The question addressed here is which biaxial strain in the (100) plane yields a mean nearest-neighbour distance of 2.469 Å for HfMn3Fe3SiGe5 (P2), within 0.003 Å. It is answered by MACE-MPA-0 calculations in MACE 0.3.16. Only the settings -1.6, -0.8, 0, +0.8 and +1.6 % could be sampled in the runs.

The initial run is performed at 0 % and gives 2.491 Å. Because stretching a crystal usually moves its atoms apart, and the current value is too high, the search was moved to -0.8 %. There, 2.477 Å was obtained. A straight line through the last two results reaches the target at about -1.26 %. The nearest available setting, -1.6 %, gives 2.462 Å. Between the neighbouring settings -1.6 % and -0.8 %, the calculated values enclose the target of 2.469 Å, yet neither is close enough to it. Of the two, -1.6 % is closer, giving 2.462 Å. The target is estimated by linear interpolation to be reached near -1.23 %.